At which thickness of a film with (110) faces does the band gap of YPO4 (I4_1/amd) reach 4.85 eV, within 0.02 eV? This was determined by LDA calculations in CP2K 2026.2. Calculations are available only at 4.9, 7.3, 9.7 and 12.2 Å.

Starting at 7.3 Å, the calculation returns 4.63 eV. This is below the target. Since a single run does not show which direction to take, a second run is made at 12.2 Å, giving 4.84 eV. This agrees with the target of 4.85 eV within the tolerance, and the search ends after two runs.